To find which of 12 point defects in crystals that contain iodine has a substitution energy of 2.2 eV within 0.1 eV, we run MACE-MPA-0+D3(BJ) calculations in MACE, one candidate at a time.

The distance to the site's neighbours of every candidate is already known from earlier calculations. The table below collects these values.

```
candidate   crystal structure                                                                 defect  mean distance to neighbours (Å)
PbI2                CdI2 type  Sb-doped, −0.75% biaxial strain in the (0001) plane, cell of 27 atoms                           3.0619
SbSI                     Pnma                                             Cl-doped, cell of 24 atoms                           2.7950
Rb2IBr                 P4/mmm                                              S-doped, cell of 32 atoms                           3.2530
TiIN                     Pmmn                                             Cl-doped, cell of 24 atoms                           2.4861
BiSI                     Pnma                                             Se-doped, cell of 24 atoms                           2.8632
CdHgI2Br2               P-4m2                                             Te-doped, cell of 24 atoms                           2.7738
ZrTiI2N2                 Pmm2                                             Se-doped, cell of 24 atoms                           2.6739
SbSeI                    Pnma                                              P-doped, cell of 24 atoms                           2.6269
Cs3RbI2Br2               R-3m                                              S-doped, cell of 32 atoms                           3.4482
Cs2SnI5Br                I4mm                                             Nb-doped, cell of 36 atoms                           2.7526
BiI                      C2/m                                             As-doped, cell of 24 atoms                           2.8013
MnPbI4                   R-3m                                             Cl-doped, cell of 24 atoms                           2.6642
```

For point defects in crystals that contain iodine, a larger distance to the site's neighbours has mostly gone along with a higher substitution energy in earlier results. That trend guides which candidate to try. Our first calculation, for Cl-doped SbSI, yields -0.4 eV. The last result is too low, which points to a crystal with a larger distance to the site's neighbours. For S-doped Cs3RbI2Br2, with 3.4482 Å, we get 2.1 eV. That makes it the crystal the search was after, and it ends after two runs.